# Setting the biaxial strain in the (100) plane to obtain a given minimum direct gap for SiGe2Sn3N8 (Pm)

Calculations with r2SCAN in GPAW 26.7.0 locate the biaxial strain in the (100) plane at which the minimum direct gap of SiGe2Sn3N8 (Pm) comes to 1.406 eV, accepting a deviation of 0.009 eV. We compute this quantity only at -1.5, -0.75, 0, +0.75 and +1.5 %.

At 0 %, the calculation yields 1.502 eV. Being too high, this result needs a second run to indicate the direction. At +1.5 %, we obtain 1.403 eV. This result lies within the tolerance, and the search ends.